We look for a crystal among 10 crystals that contain tungsten whose volume per atom is 9.80 Å³, to within 0.30 Å³. Each candidate is calculated in turn, using PBE in VASP 6.6.1. The table below lists the mean atomic mass of each candidate, which is already known.

| candidate | structure | mean atomic mass (u) |
|---|---|---|
| VWSi | I4mm | 87.6 |
| Al5InWO12 | P1 | 32.9 |
| MnW3 | R-3m | 151.6 |
| Ir3WO8 | Cmmm | 74.0 |
| ZrHfTi2W8 | P3m1 | 153.0 |
| HfNbW2C4 | Pmm2 | 85.9 |
| AlW4C3 | P6_3/mmc | 99.8 |
| TaWMo2 | Heusler | 139.2 |
| CrCo2WO8 | P2 | 40.1 |
| CoW3Si6Ge2 | C2/m | 77.0 |

Within crystals that contain tungsten, the mean atomic masses and volumes per atom from earlier results mostly rise together. A higher mean atomic mass thus points to a larger volume per atom. This guides which candidate is tried next.

The first candidate is ZrHfTi2W8. Its volume per atom comes out as 18.02 Å³. This is too high. A crystal with a lower mean atomic mass is next: Al5InWO12, with 32.9 u. It gives 9.95 Å³. This crystal fulfils the target of 9.80 Å³. The search is complete.